Among 13 crystals that contain arsenic, the aim was to find one whose elastic constant C44 is 30.2 GPa, give or take 3.0 GPa. Each candidate was calculated in turn with PBEsol, using GPAW 26.7.0. Earlier calculations already give us the formation energy for every candidate, listed here:

```
candidate	structure	formation energy (eV/atom)
ZrCoAs	half-Heusler	-0.943
Rb2KAsF6	Fm-3m	-2.511
BAsO4	I-4	-1.713
Ba2AuPtAs2	P-6m2	-0.941
AlGa5As6	P3m1	-0.329
Al2SbAs	P-4m2	-0.246
AlAsO4	I-4	-1.947
GaAsS4	I-4	-0.260
B2SbAs	P3m1	0.231
K2CuAsCl6	Fm-3m	-1.207
Al3AsP2	P3m1	-0.522
Al2InSbAs2	I-4m2	-0.233
AlIn2As3	P3m1	-0.260
```

Among crystals that contain arsenic, a higher formation energy usually goes with a higher elastic constant C44, at least in earlier results. That steered which candidates I picked.

First up was AlGa5As6, at 36.7 GPa. Since the result is above the target, I picked Al3AsP2, whose formation energy is lower, at −0.522 eV/atom. It came out at 38.1 GPa. Al3AsP2 went the wrong way, contrary to the rule of thumb, which shows that the formation energy is not the whole story. With the result too high, I turned to Ba2AuPtAs2, which has a lower formation energy (−0.941 eV/atom), and obtained 28.6 GPa. So this is the crystal in question, and the search ended after three runs.